CdO (rock salt): setting the mean nearest-neighbour distance by strain along [001] under uniaxial stress

For CdO (rock salt), we search for the strain along [001] under uniaxial stress that gives a mean nearest-neighbour distance of 2.343 Å, with a tolerance of 0.001 Å. The calculations use PET-OMAD-S in UPET 0.3.1. Calculations are limited to this set: 0, +0.75, +1.5 and +2.25 %.

The first run, at 0 %, gives 2.349 Å.

The first run used the setting at one end of the range, and its result was already too high. That leaves only the settings on one side, so the next run uses +0.75 %, which gives 2.343 Å.

That falls within the tolerance, so the search is finished.